### Strain along [100] under uniaxial stress as a control on the band gap of LiGaS2 (P2_1)

We want the band gap of LiGaS2 (P2_1) at 3.35 eV, within 0.01 eV. Calculations with HSE06@PBE in GPAW 26.7.0 tell us which strain along [100] under uniaxial stress achieves this. The calculations start from crystal structures that PBEsol has already relaxed. Runs are available at 0, +1.2, +2.4 and +3.6 % and at no other setting, so the answer must be one of these.

A first calculation at 0 % gives 3.53 eV. Our first choice is the setting at one end of the range, and the result is too high. Only one side is left to search. We continue with +1.2 %, which gives 3.47 eV. If we draw a straight line through the last two results, it hits the target near +3.6 %. At +3.6 %, the nearest setting, we obtain 3.35 eV. We are now within the tolerance, so no further run is needed. The search takes three runs in total.